At what pressure does the minimum direct gap of NaHF2 (R-3m) come to 7.29 eV, within a tolerance of 0.03 eV? Calculations with PBEsol in VASP are used to find out. For this question the available runs cover 0, 2, 4 and 6 GPa only.

At 0 GPa, the starting point, the calculation yields 7.08 eV. The opening run sat at the end of the available range and fell short of the target. Only one direction is left to try, so 2 GPa follows, with a result of 7.28 eV. The target of 7.29 eV is met at 2 GPa, where the value is 7.28 eV, after two runs in total.